At which biaxial strain in the (111) plane does the in-plane stress of Si (diamond) come to 3.8 GPa, within 0.4 GPa? We determine this with PET-OMAD-S in UPET. The available settings are -2, -1, +1 and +2 %, and no others.

Our first run uses −2 % and returns −4.0 GPa. So far the result is too low, and more stretching needs more tensile stress. The search therefore continues with −1 % and obtains −1.9 GPa. Drawing a straight line through the last two results, we expect the target at about +1.7 %. The nearest setting, +2 %, yields 3.6 GPa. The value falls within the tolerance, and the search concludes here.